## Setting the volume per atom of AlSb (wurtzite) through the choice of biaxial strain in the (10-10) plane

For AlSb (wurtzite), the biaxial strain in the (10-10) plane giving a volume per atom of 29.07 Å³ within 0.04 Å³ is located with PET-MAD-S 1.6+D3(BJ) calculations in UPET 0.3.1. Calculations are available only at -2.25, -1.5, -0.75 and 0 %.

The calculation at -0.75 % comes first and gives 28.81 Å³. Because stretching a crystal usually gives it more volume, a value that is too low calls for 0 %. This gives 29.09 Å³. The result matches the target of 29.07 Å³ within tolerance, and no further runs are needed.